Reaching a target transverse strain in SiC (R3m) by varying the strain along [0001] under uniaxial stress

At which strain along [0001] under uniaxial stress does the transverse strain of SiC (R3m) come to 0.16 %, within 0.02 %? This is determined here by calculations with MEAM, carried out in LAMMPS 22 Jul 2025. Runs can be performed at -1, -0.5, +0.5 and +1 %, and at no settings in between.

At -0.5 %, the first calculation gives a value of 0.08 %.

At this point the result is too low. It is known that a crystal that is stretched in one direction usually shrinks across it. This points the search toward -1 %, where the value is 0.16 %.

The result lies within the tolerance, and the search is complete after two runs.